At what strain along [001] under uniaxial stress does the mean nearest-neighbour distance of MgZn2SnO4 (Cm) come to 2.027 Å (within 0.001 Å)? To find out, we ran rev-vdW-DF2 calculations in VASP. Runs can only be done at the following settings: 0, +1.5, +3 and +4.5 %.

We start at +3 % and get 2.040 Å. Running 0 % next gives 2.027 Å. The choice of side comes from the fact that stretching a crystal usually moves its atoms apart, and the value before it was too high. That lands within the tolerance, so we are done after two runs.